The target is a mean nearest-neighbour distance of 2.686 Å for CoCuAgSn (F-43m), with a tolerance of 0.003 Å. Runs with SevenNet-0 in SevenNet are made at different values of the pressure until it is met. No settings other than 0, 2.5, 5, 7.5 and 10 GPa can be run.

Starting at 7.5 GPa, the calculation returns 2.671 Å.

Because pressure usually brings the atoms closer together, the search can respond to a value that is too low in a definite way. It continues with 5 GPa. That run gives 2.686 Å. This meets the target of 2.686 Å within the tolerance. Two runs were needed in total.